# Search over biaxial strain in the (001) plane for the target Fermi velocity of VPd3 (I4/mmm)

The goal is the biaxial strain in the (001) plane that brings the Fermi velocity of VPd3 (I4/mmm) to 2.96 ×10⁵ m/s, with a tolerance of 0.02 ×10⁵ m/s. The runs use PBEsol in VASP. For this question, the workflow performs runs at -2.4, -1.2, 0, +1.2 and +2.4 % and at no intermediate setting.

The search begins at 0 %, with a result of 2.90 ×10⁵ m/s. Too low, and with only one run the right direction is unclear, so we probe +2.4 %, which returns 2.80 ×10⁵ m/s. A straight line through the last two runs reaches the target at about -1.4 %. The nearest available setting is -1.2 %, which gives 3.01 ×10⁵ m/s. The target of 2.96 ×10⁵ m/s lies between the results for -1.2 % and 0 %, which are neighbouring settings, but neither result falls within the tolerance. The closest is -1.2 %, with 3.01 ×10⁵ m/s. A straight line between the two results reaches the target at about -0.7 %.